Finding the strain along [1-100] under uniaxial stress that gives MgIn2S4 (P6_3mc) a chosen volume per atom

Task: find the strain along [1-100] under uniaxial stress that brings the volume per atom of MgIn2S4 (P6_3mc) to 23.77 Å³. The result may deviate by 0.01 Å³. We compute with rev-vdW-DF2 in Quantum ESPRESSO. Only the following settings can be computed: -1, -0.5, 0, +0.5 and +1 %.

First run: at 0 %, the value is 23.80 Å³.

The value so far is too high. We know that stretching a crystal usually gives it more volume. The next setting is therefore −0.5 %. It gives 23.77 Å³.

This matches the target of 23.77 Å³ within the tolerance. The search ends after two runs.